## Adjusting the pressure to reach a target density in BaCaTi2O6 (Pm)

At which pressure does the density of BaCaTi2O6 (Pm) reach 5.392 g/cm³, within 0.020 g/cm³? To answer this I ran calculations with PBEsol in GPAW. Runs are possible only at the following settings: 0, 4, 8 and 12 GPa.

A first run at 0 GPa gave a value of 5.044 g/cm³.

It is known that pressure raises the density. As the value was too low, the next run used 8 GPa, and the result was 5.290 g/cm³.

A linear estimate from the last two runs places the target at about 11.3 GPa. I ran the nearest available setting, 12 GPa, and obtained 5.393 g/cm³.

With this result the target is met within the tolerance, after three runs.